Using PBEsol in VASP, we searched among 10 crystals of space group C222 for one whose mean nearest-neighbour distance is 2.61 Å, allowing a deviation of 0.03 Å, and calculated the candidates one by one. The table below gives the mean atomic mass of each candidate, which was known before the search began.

| candidate | mean atomic mass (u) |
|---|---|
| Hf2NbMoO8 | 56.15 |
| Ti3MoSi8 | 38.69 |
| Ti2WGe6 | 79.48 |
| ZrTiMo2O8 | 38.25 |
| Sc2In2GeSnSe8 | 81.62 |
| ZrHfTi2S8 | 51.83 |
| Ta2CrSi6 | 64.71 |
| Ti3VSi8 | 34.94 |
| ZrHfSi2O8 | 37.82 |
| ZrTi3O8 | 30.23 |

For crystals of space group C222, previous results indicate that the mean nearest-neighbour distance tends to be larger where the mean atomic mass is higher, and the choice of the next candidate followed this trend.

1. The search opened with Hf2NbMoO8, which gave 2.01 Å.
2. That was lower than wanted, so the search continued with Sc2In2GeSnSe8, which has a higher mean atomic mass at 81.62 u. Its result was 2.72 Å.
3. Drawing a straight line through the two most recent results points to a mean atomic mass of roughly 77.67 u. Among the candidates left, Ti2WGe6 lies closest, at 79.48 u, and its calculation returned 2.63 Å.

With this result the sought crystal had been found, and no further candidates were examined.